We sought the strain along [110] under uniaxial stress at which the band gap of CaTiO3 (I4/mcm) reaches 3.87 eV, within 0.01 eV, using HSE06 calculations in the unnamed plane-wave code. Calculations are available only at -1.5, -0.75, 0, +0.75 and +1.5 %.

We started at 0 % and obtained 3.83 eV. Since one run alone gives no direction and the value was too low, a second run followed at +0.75 %. It yielded 3.81 eV. Drawing a straight line through the last two results gives about −1.50 % for the target. The closest setting available, −1.5 %, gave 3.89 eV. A straight line through the last two runs reaches the target at about −0.94 %. The nearest available setting is −0.75 %, which gave 3.86 eV. The run at −0.75 % gave 3.86 eV, which meets the target of 3.87 eV. The search took four runs.

All runs are collected in the following table in chronological order.

```json
[
  {"strain (%)": 0, "band gap (eV)": 3.83},
  {"strain (%)": 0.75, "band gap (eV)": 3.81},
  {"strain (%)": -1.5, "band gap (eV)": 3.89},
  {"strain (%)": -0.75, "band gap (eV)": 3.86}
]
```